Searching films that contain carbon for a given ionisation energy

The question addressed here is which of 10 films that contain carbon reaches an ionisation energy of 5.0 eV, allowing a deviation of 0.1 eV. Candidates were calculated singly with PBEsol in CP2K 2026.2. The following table lists the band gap of each candidate, taken from earlier calculations.

```
candidate              crystal structure                   film  band gap (eV)
BC2N(110)                         P222_1                 12.8 Å           0.28
Rb3Sr3C3S2O7F3(11-20)                  –  8 Å, S at the surface           3.16
RbC2N3(010)                         Pbcm                  9.8 Å           4.42
CsCSN(100)                          Pnma                  4.1 Å           4.33
Ge5C(100)                          I-4m2        5.6 Å, H-capped           0.20
CsRb3CuIrC4(11-20)                  P3m1                  5.5 Å           0.58
Si5C(100)                           Imm2                  3.5 Å           0.86
VAlC2(10-10)                      P6_3mc                  5.7 Å           0.39
SrC2(110)                         I4/mmm                 14.6 Å           1.44
LaCN2Cl(010)                      P2_1/m                  8.0 Å           3.37
```

The selection is guided by earlier results for films that contain carbon: in these, a larger band gap mostly goes with a higher ionisation energy. The value obtained for CsCSN(100), the starting candidate, is 5.8 eV. As the result exceeds the target, the search moves to a smaller band gap. The next candidate, Rb3Sr3C3S2O7F3(11-20) (3.16 eV), yields 5.2 eV. The next candidate is SrC2(110), selected for its smaller band gap of 1.44 eV, since the previous value was too high. Its result is 4.6 eV. No untried candidate has a band gap in the range from 1.44 eV to 3.16 eV, which is where the results so far and the guiding rule place the wanted crystal. The search therefore stops here. The nearest value obtained was 5.2 eV, for Rb3Sr3C3S2O7F3(11-20).